We want to find the share of Cl replaced by Br that brings the band gap of NaCl (rock salt) to 4.63 eV, within 0.05 eV. The band gap is calculated with PBE, using CP2K. All calculations used structures that had been relaxed beforehand with PBEsol. The available settings are limited to 0, 25, 50, 75 and 100 %, and no runs are possible between or beyond them.

A first run at 75 % gives 4.39 eV. Since the result is too low and the direction is not known from a single run, we try 100 %. This gives 4.19 eV. Drawing a straight line through the last two results gives about 45 % for the target. The closest setting that can be run is 50 %. It gives 4.61 eV. That is within the accepted range of the target, so the search finishes here.